The task is to find, among 12 crystals of space group I4mm, a crystal with a longitudinal speed of sound of 5.74 km/s, within 0.10 km/s. We calculate the longitudinal speed of sound for one candidate after another, with MACE-MPA-0 in MACE.

Before starting, it helps to recall the mean nearest-neighbour distance of the candidates, known from earlier calculations:

| candidate | mean nearest-neighbour distance (Å) |
|---|---|
| TiCu2AgMo | 2.713 |
| Co3IrRu | 2.532 |
| SmCuBiO4 | 2.177 |
| BaPdSiGe2 | 2.723 |
| HfCrAlN3 | 2.042 |
| ScGaInSb3 | 2.875 |
| In2Ni3Au | 2.559 |
| InCu2Au2Sb | 2.731 |
| ZrHfMoN3 | 2.207 |
| HfVCrN3 | 2.009 |
| CoCuPt | 2.579 |
| CoNiPtSi6 | 2.352 |

For crystals of space group I4mm, earlier results suggest a simple trend: the mean nearest-neighbour distance and the longitudinal speed of sound tend to move in opposite directions, so a larger mean nearest-neighbour distance mostly means a lower longitudinal speed of sound. We let this trend guide the search.

We start the search with In2Ni3Au and obtain 3.43 km/s. Since the value is too low, the next candidate should have a smaller mean nearest-neighbour distance. We take HfCrAlN3, with 2.042 Å, which gives 6.80 km/s. From a linear estimate based on the last two runs, the target should lie at a mean nearest-neighbour distance near 2.205 Å. The closest candidate left is ZrHfMoN3, with 2.207 Å. Its result is 6.65 km/s. That lies above the target, so we look for a larger mean nearest-neighbour distance. The choice is CoNiPtSi6, whose mean nearest-neighbour distance is 2.352 Å, and the result is 5.78 km/s. This is close enough to the target, so we have found the crystal in question.